Task: pick out, from 8 crystals of the CsCl type, one with an elastic constant C44 of 57 GPa (within 3 GPa). The elastic constant C44 comes from WC runs in GPAW, one crystal per run. Each candidate's mean nearest-neighbour distance is already known from earlier work. Here they are.

| candidate | mean nearest-neighbour distance (Å) |
|---|---|
| ZnAu | 2.7195 |
| ZnAg | 2.7034 |
| LiHg | 2.8457 |
| LiAu | 2.6730 |
| ZnCu | 2.5257 |
| LaZn | 3.1970 |
| MnFe | 2.4123 |
| ZnIn | 2.9750 |

We use a rule from earlier results for crystals of the CsCl type. A larger mean nearest-neighbour distance usually comes with a lower elastic constant C44. This guides the choice. Our first choice is MnFe. The calculation gives 174 GPa. That is too high. So we pick a crystal with a larger mean nearest-neighbour distance: ZnIn, whose mean nearest-neighbour distance is 2.9750 Å. It gives 3 GPa. The last two results, joined by a straight line, point to a mean nearest-neighbour distance of roughly 2.7973 Å. Next: LiHg (2.8457 Å), result 32 GPa. A straight line through the last two results puts the target at a mean nearest-neighbour distance of about 2.7342 Å. Of the candidates left, ZnAu comes nearest, at 2.7195 Å, and it gave 55 GPa. This is the crystal we were looking for.